This search covers 9 crystals that contain yttrium. The aim is a heat capacity at 300 K of 23.75 J/(K·mol of atoms), within 0.10 J/(K·mol of atoms), calculated with PBEsol in VASP, one crystal after another. Below, the table gives each candidate with its mean nearest-neighbour distance from earlier calculations.

| candidate | mean nearest-neighbour distance (Å) |
|---|---|
| YInCu2 (Heusler) | 2.83 |
| Y3MgTl2 (P-3m1) | 3.15 |
| YCu2Sn (Heusler) | 2.83 |
| YCuO2 (P6_3/mmc) | 1.92 |
| YPbS2 (P4/mmm) | 2.84 |
| YP (rock salt) | 2.80 |
| LaYS2 (P4/mmm) | 2.82 |
| LaY3S4 (Pm-3m) | 2.78 |
| YAl2Si2 (P-3m1) | 2.58 |

Among crystals that contain yttrium, a larger mean nearest-neighbour distance mostly goes with a higher heat capacity at 300 K, according to earlier results. The search uses this to pick candidates.

YP goes first, with a heat capacity at 300 K of 23.12 J/(K·mol of atoms). That is too low, so we move to a crystal with a larger mean nearest-neighbour distance: YPbS2, at 2.84 Å. It gives 24.86 J/(K·mol of atoms). We need a lower value and turn to LaYS2, with a smaller mean nearest-neighbour distance of 2.82 Å. It returns 23.85 J/(K·mol of atoms). The result meets the target of 23.75 J/(K·mol of atoms), so this crystal is the answer.